The search covers 12 point defects in crystals that contain sulfur, looking for a change in volume per atom of 0.9 % give or take 0.2 %. Each candidate is calculated in turn, with MACE-MPA-0 in MACE 0.3.16. The distance to the site's neighbours of every candidate is already known from earlier calculations. The values are these.

```
candidate     crystal structure                      defect  mean distance to neighbours (Å)
SrLiSbS3                 P2_1/c  Ni-doped, cell of 24 atoms                            2.329
Nb3S2O2                      Pm                       25% P                            2.462
Mg3TeSeS                   Imm2  Cl-doped, cell of 30 atoms                            2.846
CdHgS2                       Cm  Cu-doped, cell of 36 atoms                            2.343
Ga4Ag4TeSeS6                 P1                      25% Mg                            2.488
GeSnTeS                     R3m   N-doped, cell of 28 atoms                            2.861
BaPbS2                     R-3m  Sb-doped, cell of 28 atoms                            3.220
Cr2CdS4                  spinel                      25% Co                            2.333
KLaSiS4                  P2_1/m                    12.5% Cl                            2.387
KNbSO2                     P4mm  Cs-doped, cell of 30 atoms                            3.155
Zn8Se3S5                   P3m1                     6.67% P                            2.321
ZnHgTeS                     R3m  Cl-doped, cell of 32 atoms                            2.982
```

Among point defects in crystals that contain sulfur, a larger distance to the site's neighbours has mostly gone with a larger change in volume per atom in earlier results. The search uses this as a guide, within point defects in crystals that contain sulfur. The search starts with Cr2CdS4 with 25% Co, whose change in volume per atom comes out at -2.9 %. Since the value is too low, Cs-doped KNbSO2 is chosen for its larger distance to the site's neighbours of 3.155 Å. Its result is 2.7 %. A straight line through the two latest results meets the target at a distance to the site's neighbours of about 2.891 Å. N-doped GeSnTeS (2.861 Å) is the nearest still untried, and it gives -1.0 %. Linear estimate from the last two results: a distance to the site's neighbours of about 3.012 Å. The closest remaining candidate is Cl-doped ZnHgTeS, at 2.982 Å. It gives 1.6 %. The search has come to an end with no match for 0.9 %. Judging by the results and the rule behind the search, the distance to the site's neighbours ought to be between 2.861 Å and 2.982 Å. None of the untried candidates sits in that band. Of those tried, Cl-doped ZnHgTeS was nearest, with 1.6 %.